The aim is to find, among 11 crystals of space group C2/m, a crystal whose maximum zone-centre phonon frequency without LO shift is within 20.0 cm⁻¹ of 559.3 cm⁻¹. Each candidate is calculated in turn with SevenNet-l3i5 in SevenNet.

Known values of mean atomic mass for the candidates are given below.

| candidate | mean atomic mass (u) |
|---|---|
| TaPb2SbS6 | 90.95 |
| Ni2Cu3 | 61.60 |
| Ti2Cr2C3 | 33.68 |
| NiPdTe4 | 112.59 |
| TlBiSeS | 131.10 |
| ZrHf2NbO8 | 55.76 |
| Lu3In2N5 | 82.46 |
| Ge4SeS3 | 58.21 |
| In4PClO4 | 58.97 |
| YTaPb2S6 | 87.66 |
| Al4GeO8 | 23.73 |

The choice uses the trend found earlier for crystals of space group C2/m: a higher mean atomic mass mostly comes with a lower maximum zone-centre phonon frequency without LO shift. We start with Ti2Cr2C3, whose maximum zone-centre phonon frequency without LO shift comes out as 682.5 cm⁻¹. Too high. The next candidate has a higher mean atomic mass: ZrHf2NbO8, at 55.76 u, gives 731.1 cm⁻¹. The result for ZrHf2NbO8 runs against the rule of thumb and lies further from the target, so more than the mean atomic mass matters. We continue. Since the result is too high, we turn to a higher mean atomic mass and take Lu3In2N5 (82.46 u). It gives 544.5 cm⁻¹. This is the crystal sought, and the search ends.